## Finding the strain along [001] under uniaxial stress that gives AlGa4Sb3AsP (Cm) the density we want

We run UPET 0.3.1 with PET-MAD-S 1.6+D3(BJ) on AlGa4Sb3AsP (Cm) and change the strain along [001] under uniaxial stress until the density lands on 5.14 g/cm³, within 0.01 g/cm³. The runs are limited to -3, -1.5, 0, +1.5 and +3 %, and nothing in between.

Running first at 0 %, we get 5.09 g/cm³. Right now we are too low. Here the physics helps: stretching a crystal usually lowers its density. That points us to -1.5 %, which gives 5.14 g/cm³. We now hit 5.14 g/cm³ within the tolerance, which finishes the search after two runs.